Pressure required for a target lattice parameter a in RbK2BiCl6 (Fm-3m)

At which pressure does RbK2BiCl6 (Fm-3m) have a lattice parameter a of 11.1337 Å, within 0.0300 Å? This is determined with PBEsol calculations in VASP. The answer must come from runs at 0, 1.5, 3 and 4.5 GPa, since these are the only settings that can be computed.

Starting at 0 GPa gives 11.4132 Å. The current value is too high, and pressure usually shortens the lattice parameters. The search therefore moves to 1.5 GPa. The result there is 11.1314 Å. The result lies within the tolerance, and no further runs are needed.